Which of 12 crystals of space group Imm2 has a bulk modulus of 37.43 GPa, within 3.00 GPa? The bulk modulus is calculated with PET-MAD-S 1.6 in UPET, one candidate at a time.

From earlier calculations, the mean nearest-neighbour distance is known for every candidate:

```
candidate,mean nearest-neighbour distance (Å)
Ga3SbAs2,2.49
Al2GaSb2As,2.54
AlGaTlP3,2.41
GeSnC14,1.60
GeSn5Pb4,2.83
Zn3Hg2SeS4,2.40
B3SbAs2,2.10
Al3GaInP5,2.39
SiGe3Sn2,2.49
Al3SbAs2,2.50
GeSn4C,2.49
Ga3As2N,2.14
```

Guiding the choice here is a trend from earlier results for crystals of space group Imm2, in which a larger mean nearest-neighbour distance mostly comes with a lower bulk modulus.

The search begins with Ga3SbAs2, which gives 57.90 GPa. Too high. Next comes Al2GaSb2As, whose mean nearest-neighbour distance is larger at 2.54 Å, and it gives 54.98 GPa. GeSn5Pb4 follows, as its mean nearest-neighbour distance of 2.83 Å is larger and the last result was too high. The result is 38.65 GPa. Here the result falls within the tolerance, identifying this crystal as the one looked for.